Finding the thickness of a film with (110) faces that gives In2AsP (I-42d) a target ionisation energy

Here we search for the thickness of a film with (110) faces that brings the ionisation energy of In2AsP (I-42d) to 5.011 eV within 0.008 eV, using PBE in GPAW. Our choice is restricted to 4.3, 8.6, 12.9 and 17.2 Å, because these are the only settings at which a run can be done.

We start at 4.3 Å and obtain 5.253 eV. With the first run at one end of the range giving too high a value, the search can only continue toward the other end. The next step is 8.6 Å, which yields 5.071 eV. Right direction, not yet far enough. Going on to 17.2 Å gives 4.994 eV. Since the results at 8.6 Å and 17.2 Å are on opposite sides of the target, the next run is at 12.9 Å, in between. It gives 5.015 eV. This is close enough to 5.011 eV, so the search is complete after four runs.

All the runs above appear in the table below, in the order in which they were performed.

| thickness (Å) | ionisation energy (eV) |
|---|---|
| 4.3 | 5.253 |
| 8.6 | 5.071 |
| 17.2 | 4.994 |
| 12.9 | 5.015 |